To find which of 8 crystals of space group R-3m comes within 0.4 g/cm³ of a density of 2.6 g/cm³, I ran revPBE in VASP 6.6.1 for one candidate at a time. Each candidate's mean atomic mass is known beforehand and listed here.

| candidate | mean atomic mass (u) |
|---|---|
| B | 10.8 |
| PdPt | 150.8 |
| Sb | 121.8 |
| CsSe2N | 76.2 |
| CuAu | 130.3 |
| Bi | 209.0 |
| Te | 127.6 |
| BiTe | 168.3 |

In earlier results for crystals of space group R-3m, the density was mostly higher where the mean atomic mass was higher. I took this as the guide for the search.

PdPt comes first. The calculation gives 16.0 g/cm³. The value is too high, so a lower mean atomic mass is needed. B, at 10.8 u, gives 2.4 g/cm³. This crystal is the one being sought, so the search ends after two runs.